Using HSE06@PBE as run in GPAW 26.7.0, calculations are performed for Cd3TeO6 (P2_1/c) at several values of the biaxial strain in the (001) plane until its band gap lies within 0.01 eV of 2.25 eV. The crystal structures used here had been relaxed beforehand with PBEsol. The calculations are possible at the settings -1, 0, +1 and +2 % and at no others.

The search begins at +2 %, where the result is 1.99 eV. The search began at one of the two extreme settings, and the value obtained there was too low. This leaves only the settings on a single side as options, and +1 % was run next. It gave 2.11 eV. A straight line through the last two results reaches the target at about -0.2 %. The nearest available setting is 0 %, which gives 2.22 eV. The change was in the right direction, though too small, and the setting is therefore taken further, to -1 %. The result is 2.25 eV. This is close enough to the target to end the search, which took four runs in total.